For LaNbAlPbO6 (F-43m), I'm looking for the biaxial strain in the (001) plane that gives a volume per atom of 12.18 Å³ ± 0.03 Å³, using PBE in the unnamed code. For this check, the available settings are -4.5, -3, -1.5 and 0 %, so the answer has to come from one of those.

First run at 0 %: 12.34 Å³. The value so far is too high. Since stretching a crystal usually gives it more volume, the next run goes to −3 %, which gives 12.00 Å³. The last two runs, joined by a straight line, hit the target at roughly −1.4 %. −1.5 % is the nearest setting I can use, and it gives 12.17 Å³. This one is inside the tolerance, and the search ends with three runs.